The aim here is to find the biaxial strain in the (001) plane at which SrHfO3 (I4/mcm) has a minimum direct gap of 4.13 eV, give or take 0.02 eV. Each run uses PBE in GPAW 26.7.0. The available settings are limited to 0, +1.5, +3 and +4.5 %.

The first run, at +4.5 %, gives 3.83 eV. Run one used an extreme setting, and its value was too low. That leaves settings on one side only, and +1.5 % comes next, giving 4.05 eV. Using a straight line through the two latest runs, the estimate is about +0.4 %. The nearest setting available is 0 %. Result: 4.14 eV. This result is within tolerance, and the search is done.